Calculations at the PBE level in GPAW are used here to find, one by one, which of 9 crystals of three elements has a volume per atom of 11.62 Å³, within 0.20 Å³.

The mean atomic mass is already known for each candidate and is listed below.

| candidate | structure | mean atomic mass (u) |
|---|---|---|
| Zn3SeO2 | Imm2 | 51.2 |
| MgSnO3 | R32 | 38.2 |
| MnNiP | P-62m | 48.2 |
| Ta2SiGe | Pmm2 | 115.7 |
| Al2CoRu | P4/mmm | 53.5 |
| TiTaC2 | P4/mmm | 63.2 |
| BaIn2As2 | P6_3/mmc | 103.4 |
| Al6CoAu | P-6m2 | 52.2 |
| PdPtGe2 | Pmc2_1 | 111.7 |

In earlier results for crystals of three elements, mean atomic mass and volume per atom mostly rise together: a higher mean atomic mass goes with a larger volume per atom. This guides the choice.

For the first candidate, BaIn2As2, the volume per atom comes out at 31.13 Å³. Since the result is above the target, MgSnO3 is chosen next for its lower mean atomic mass of 38.2 u. Its result is 11.62 Å³. With this result the crystal that was looked for has been found.